We screen 10 crystals that contain antimony for a minimum direct gap of 2.092 eV, with a tolerance of 0.080 eV. Each calculation uses PBEsol+D3 in GPAW and treats a single candidate. We used structures relaxed previously with PBE+D3(BJ).

The table below lists the known mean atomic mass of each candidate.

| candidate | structure | mean atomic mass (u) |
|---|---|---|
| Sb4Se3S3 | Pmc2_1 | 82.0 |
| Bi3SbTe6 | Cm | 151.4 |
| Sb2Te3 | Pnma | 125.3 |
| Sb3As5O12 | P1 | 46.6 |
| SbSeI | Pnma | 109.2 |
| Sb2SeSI2 | Pmn2_1 | 101.4 |
| BiSbTeSe2 | C2/m | 123.3 |
| BiSbTeSe2 | R3m | 123.3 |
| SbSBr | Pnma | 77.9 |
| CuSbPCl | P3m1 | 62.9 |

Previous results on crystals that contain antimony indicate that the minimum direct gap is mostly smaller where the mean atomic mass is higher. The search relies on this trend. We compute BiSbTeSe2 (C2/m) first and obtain 0.218 eV. Since the value is below the target, we try CuSbPCl, with a lower mean atomic mass of 62.9 u. This gives 0.775 eV. This falls short of the target. The next candidate has a lower mean atomic mass. We choose Sb3As5O12, with 46.6 u, which yields 3.279 eV. The search ends without a match. The results so far and the search rule place the wanted crystal at a mean atomic mass between 46.6 u and 62.9 u. No untried candidate has a mean atomic mass in that range. The closest result was that of Sb3As5O12, at 3.279 eV.